### Using the strain along [110] under uniaxial stress to bring the uniaxial stress of SrC2 (I4/mmm) to a chosen value

The question was at which strain along [110] under uniaxial stress the uniaxial stress of SrC2 (I4/mmm) would reach 1.344 GPa, within 0.300 GPa, and we answered it with PET-OMAD-S calculations in UPET 0.3.1. Only the settings -3, -1.5, +1.5 and +3 % are admissible for the calculations.

The first run, at -3 %, gave -3.167 GPa.

At this point the value was too low. We knew that more stretching needs more tensile stress, so we moved to +1.5 %, which gave 1.311 GPa.

This result was close enough to the target of 1.344 GPa, and the search ended after two runs.